We look for the biaxial strain in the (11-20) plane that gives AlInO3 (R32) a volume per atom of 10.94 Å³, within 0.02 Å³, using MACE-MPA-0 calculations in MACE. You may choose from -0.8, 0, +0.8 and +1.6 %, and no other settings are possible.

A first calculation at 0 % yields 10.85 Å³. So far the result is too low, and it is known that stretching a crystal usually gives it more volume. The search therefore continues with +0.8 % and obtains 10.95 Å³.

With this, the result is within the tolerance and we stop after two runs. Exactly 10.94 Å³ corresponds, by interpolation between the runs, to about +0.720 %.